### Finding the strain along [111] under uniaxial stress that gives YRh3C (Pm-3m) a chosen mean nearest-neighbour distance

The task was to set the strain along [111] under uniaxial stress so that YRh3C (Pm-3m) had a mean nearest-neighbour distance of 2.2241 Å, within 0.0004 Å. Calculations with PBEsol in VASP 6.6.1 answered it. The answer had to come from runs at -1.5, 0, +1.5 and +3 %. Those were the only settings allowed.

We started at 0 %. The result was 2.2315 Å. So far the result was too high. It is known that stretching a crystal usually moves its atoms apart. That pointed to -1.5 % as the next setting. The run gave 2.2241 Å. The target was 2.2241 Å, and this result fell within the tolerance. The search ended.